### Pressure at which HfPbSO2 (P4/mmm) attains the wanted minimum direct gap

The pressure at which the minimum direct gap of HfPbSO2 (P4/mmm) reaches 2.205 eV within 0.009 eV is sought. It is determined by LAK calculations with VASP 6.6.1. Structures relaxed beforehand with PBE were used. Only 0, 3, 6, 9 and 12 GPa are supported as settings for new runs.

A first run is made at 0 GPa, giving 2.250 eV.

With the end of the range already tried and found too high, the remaining settings all lay on one side. Of these, 6 GPa was chosen next. It gave 2.159 eV.

The linear estimate based on the last two runs is 3.0 GPa. Taking the nearest available setting, 3 GPa, yields 2.206 eV.

This result lies within the tolerance of the target value, so no further runs were made.